The task is to find the strain along [11-20] under uniaxial stress that brings the uniaxial stress of Hg2TeSe (P3m1) to 0.861 GPa, within 0.090 GPa. Each run is a calculation with LDA in CP2K 2026.2. Only the settings -2.4, -1.2, +1.2 and +2.4 % can be computed. Values between them are not available.

At +1.2 %, the starting point, the value is 0.441 GPa. The current value is too low. We recall that more stretching needs more tensile stress. This points to +2.4 % as the next setting, and the calculation gives 0.866 GPa. The result is close enough to 0.861 GPa. The search is complete after two runs.